Finding the strain along [001] under uniaxial stress that gives ZrHf2TiO8 (Pm) a chosen effective hole mass

At which strain along [001] under uniaxial stress does the effective hole mass of ZrHf2TiO8 (Pm) come to 2.753 mₑ, within 0.010 mₑ? The following runs with PBEsol in VASP 6.6.1 settle this. In this workflow the setting can take the values 0, +1, +2 and +3 % and nothing in between.

At 0 %, the first calculation gives 2.660 mₑ. With the first result too low and the first setting already at the edge of the range, there is only one direction left to search. Running +2 % next gives 2.791 mₑ. From a straight line through the last two points, the target should lie near +1.4 %. The nearest setting we can use is +1 %, and it gives 2.724 mₑ. Since +1 % and +2 % are neighbours and their results enclose 2.753 mₑ without either being within the tolerance, no available setting satisfies the criterion. The closest result, 2.724 mₑ, comes from +1 %. A straight line drawn between the two results meets the target at about +1.4 %.